Finding the isotropic strain that gives WS2 (2H-MoS2 type) a chosen volume per atom

The question is what isotropic strain brings the volume per atom of WS2 (2H-MoS2 type) to 19.32 Å³, give or take 0.10 Å³. It is settled by r2SCAN+rVV10 calculations in the unnamed plane-wave code. No setting other than -1.49, -1.33, 0 and +2.2 % can be run.

At 0 %, the first calculation gives 18.12 Å³. So far the result is too low. It is known that a stretched lattice has more volume per atom. The search therefore moves to +2.2 %, which gives 19.34 Å³. This is close enough, and the search ends.